We determine, through calculations with TPSS in VASP, the strain along [111] under uniaxial stress at which the band gap of LaAlO3 (cubic perovskite) equals 3.40 eV within 0.01 eV. Only the settings -4.5, -3, -1.5 and 0 % were available for the calculations, and any answer must be drawn from them.

The first run, at 0 %, gives 3.47 eV.

With the first run at a limit of the range and its value too high, the search could move in one direction only. It turned next to -3 %, and the result was 3.40 eV. This lies within the tolerance, so the search ends here.